The task is to find the pressure at which TiNbV2O8 (P2/m) has a volume per atom of 10.03 Å³, give or take 0.01 Å³. We use LDA in SIESTA and try one setting after another. Only 0, 2.5, 5 and 7.5 GPa are available as settings for the runs, and any answer must be chosen from among them.

A first run at 0 GPa gives us 10.13 Å³. Since the result so far is too high and since pressure lowers the volume per atom, the sensible next step is 5 GPa. Running it gives 9.94 Å³.

Using a straight line through the last two points, we estimate that the target lies at about 2.6 GPa. The run at 2.5 GPa, the nearest available setting, yields 10.03 Å³. The result lies within the tolerance, which means the search is finished. Reaching 10.03 Å³ took three runs.